This search covers 12 crystals that contain sulfur. The goal is a band gap of 3.697 eV, within 0.100 eV. Candidates are calculated one at a time with MGGAC in VASP 6.6.1. Structure relaxation was done separately, with HSE06. The mean atomic mass is already known for each candidate. The table lists it.

| candidate | structure | mean atomic mass (u) |
|---|---|---|
| GaCuS2 | I-42d | 49.35 |
| Al2GaAg3S6 | P31m | 53.30 |
| AlAgS2 | P3m1 | 49.74 |
| GeS2 | I-42d | 45.58 |
| LiAl2AgS4 | I-4 | 37.13 |
| AgGaS2 | P3m1 | 60.43 |
| ZnS | P6_3mc | 48.72 |
| MgSn2SeS2 | I4/mmm | 67.47 |
| Ag2HgGeSe2S2 | Fmm2 | 88.88 |
| ScInS2 | P6_3/mmc | 55.97 |
| MgZn3Cd2S6 | P31m | 53.14 |
| Ga2S3 | Cc | 47.13 |

For crystals that contain sulfur, earlier results link two properties. A higher mean atomic mass mostly comes with a smaller band gap. We pick candidates with this in mind.

First comes ScInS2. The calculated band gap is 0.753 eV.

This is too low. So we pick a crystal with a lower mean atomic mass: GeS2, with 45.58 u. It gives 3.654 eV.

The tolerance is met. We have found the crystal we were looking for.